We want to find the share of Al replaced by B at which AlP (zinc blende) has a volume per atom of 17.3 Å³, give or take 0.4 Å³. To find it, we run r2SCAN calculations in the unnamed code. The available settings are limited to 0, 25, 50, 75 and 100 %.

We start at 50 % and get 15.9 Å³. Too low so far. To see which way the value moves, we make a second run at 25 %, which gives 18.1 Å³. Between the neighbouring settings 25 % and 50 %, the results bracket the target of 17.3 Å³, but neither lies within the tolerance. So no available setting works here. The nearest is 25 %, giving 18.1 Å³, and a straight line between the two results suggests the target would be met at about 34 %.